**Searching crystals of three elements for a wanted density**

Problem: which of 12 crystals of three elements has a density of 9.5 g/cm³, to within 0.4 g/cm³? We calculate the density with PET-OMat-S in UPET 0.3.1, one candidate at a time. The following table gives the known mean atomic mass of each candidate.

```
candidate         mean atomic mass (u)
CoCuAg (P3m1)                     76.8
MnCoRu2 (P3m1)                    79.0
CuPtIr (P3m1)                    150.3
Hf4ZnAu (C2/m)                   162.7
Fe5Ni3Pt2 (P2/m)                  84.5
Ti2CN (P-6m2)                     30.4
V2CN (P4/mmm)                     32.0
V8Co3Ni (Pm-3m)                   53.6
ScAuTe2 (P-3m1)                  124.3
Cs2PbCl6 (Fm-3m)                  76.2
Ga2TeS (R-3m)                     74.8
HfTiO4 (Pc)                       48.4
```

In earlier work on crystals of three elements, crystals with a higher mean atomic mass mostly had a higher density. We rely on this trend, within crystals of three elements, to pick the next candidate.

The first candidate is Cs2PbCl6, and its density comes out as 3.6 g/cm³. With the value too low, the next choice is CuPtIr, which has a higher mean atomic mass of 150.3 u and gives 17.7 g/cm³. The value exceeds the target. Next is CoCuAg, with a lower mean atomic mass, namely 76.8 u. The calculation gives 9.3 g/cm³. This crystal matches the target of 9.5 g/cm³, and the search ends after three runs.